We want the share of In replaced by Al at which GaInAs2 (Cm) has a mean nearest-neighbour distance of 2.510 Å, give or take 0.003 Å. The runs below use r2SCAN in VASP 6.6.1. Only the following settings are available for the runs: 0, 33.3, 66.7 and 100 %.

At 33.3 % the result is 2.480 Å. This falls short of the target. To find out which way to move, the next run is at 0 %, and it comes out at 2.512 Å. That is within the tolerance, so the search stops here. For exactly 2.510 Å, interpolation between the runs gives about 2.1 %.